## Candidate crystals that contain tantalum for a prescribed volume per atom

We seek a crystal with a volume per atom of 12.2 Å³, within 0.2 Å³, among 11 crystals that contain tantalum. Each candidate is calculated in turn with PBEsol, using the unnamed plane-wave code. The candidates and their known mean atomic masses are listed below.

```
candidate	structure	mean atomic mass (u)
Ta3Rh	Pm-3n	161
TiTaAl2Ru4	R-3m	86
TaSiC2	R-3m	58
TaPt2	I4/mmm	190
Zr2HfTaN4	P-6m2	75
NaTaO2	P6_3/mmc	59
Ta2NbCo2Cu	I4/mmm	106
TaZn2N3	C2/m	59
TaHO3	R-3c	46
TaCuIr2	P4/mmm	157
TaCr2	P6_3/mmc	95
```

Among crystals that contain tantalum, the mean atomic mass and the volume per atom mostly rise together, according to earlier results. The search uses this relation. The search starts with TiTaAl2Ru4, which gives 14.0 Å³. The target lies below this value. The next crystal should have a lower mean atomic mass, and TaHO3, at 46 u, is chosen. Its result is 8.9 Å³. A linear estimate based on the two most recent results suggests a mean atomic mass of about 72 u. The nearest remaining crystal is Zr2HfTaN4, whose mean atomic mass is 75 u. It gives 11.3 Å³. The search ends without a match. The results so far and the rule that guided the search put the mean atomic mass of the wanted crystal between 75 u and 86 u. None of the untried candidates falls in that range. The closest result was that of Zr2HfTaN4, at 11.3 Å³.